Which of 15 crystals that contain scandium has a band gap of 1.40 eV, within 0.20 eV? To find out, we calculate the band gap with r2SCAN in VASP, one candidate at a time. Before these calculations, the structures had been relaxed with another method, PBE.

We do not need to calculate the mean atomic mass, because it is already known for all candidates, and the table lists it.

| candidate | structure | mean atomic mass (u) |
|---|---|---|
| Sc2GeSnTe5 | Cm | 102 |
| YSc2Al2Sb5 | R3m | 84 |
| Mg4ScNbO8 | I-4 | 26 |
| ScAlGaInSe6 | Cm | 73 |
| ScAlInN3 | Imm2 | 38 |
| ScAuO3 | C2/c | 58 |
| ScTaO4 | Cmc2_1 | 48 |
| ScTiBi2O6 | R3 | 61 |
| ScAl2InO6 | R3 | 31 |
| ScBO3 | R-3c | 21 |
| Sc2TiBiO6 | R3 | 44 |
| Sc5In2N7 | I4/mmm | 39 |
| ScAlO3 | I4/mcm | 24 |
| Sc3AlIn2N6 | P3m1 | 40 |
| ScZnInO4 | R3m | 41 |

A useful guide here comes from earlier results for crystals that contain scandium. In these, a higher mean atomic mass is mostly found together with a smaller band gap, and we chose candidates accordingly.

We start with Sc2GeSnTe5. Its band gap is 0.63 eV. That lies below the target, so we move to YSc2Al2Sb5, which has a lower mean atomic mass of 84 u. The calculation gives 0.00 eV. The result for YSc2Al2Sb5 moved away from the target, against the rule of thumb. So the mean atomic mass is not all that counts, and we continue the search. We need to bring the value up, so the next crystal should have a lower mean atomic mass. We pick ScTiBi2O6 (61 u) and get 0.00 eV. We need to bring the value up, so the next crystal should have a lower mean atomic mass. We pick ScZnInO4 (41 u) and get 2.17 eV. Drawing a straight line through the last two results, we expect the target near a mean atomic mass of 48 u. The closest remaining candidate is ScTaO4 (48 u), which yields 3.87 eV. With ScTaO4, the value went the wrong way, contrary to what the rule of thumb suggests. Evidently the mean atomic mass alone does not decide the outcome. We carry on. We need to bring the value down, so the next crystal should have a higher mean atomic mass. We pick ScAuO3 (58 u) and get 1.32 eV. That matches the target of 1.40 eV, and so this crystal is the one sought. The search took six runs in total.